Looking through crystals of space group P3m1 for a target mean nearest-neighbour distance

We look for a crystal among 9 crystals of space group P3m1 whose mean nearest-neighbour distance is 2.11 Å, within 0.03 Å. The mean nearest-neighbour distance is calculated with SevenNet-0, using SevenNet, for one candidate after the other.

Before the search begins, the mean atomic mass is known for every candidate. The table lists these values.

| candidate | mean atomic mass (u) |
|---|---|
| Mn3Cu3Sb2P | 69.99 |
| In3Sb2P | 103.16 |
| Mg2HgTe2Se | 97.23 |
| Zr2TiPb3O9 | 66.39 |
| Al2GaBN4 | 23.82 |
| AlCoAu | 94.30 |
| Al2NiCu | 44.05 |
| MnCdSe2 | 81.32 |
| HfNb2V3N6 | 50.10 |

For crystals of space group P3m1, a higher mean atomic mass has mostly gone together with a larger mean nearest-neighbour distance in earlier results, and this helps us decide which candidate to try.

The search starts with Mg2HgTe2Se, which gives 2.76 Å.

Too high. The next choice is HfNb2V3N6, with a lower mean atomic mass of 50.10 u, and it yields 2.11 Å.

Since this is close enough to 2.11 Å, we have found the crystal and stop here after two runs.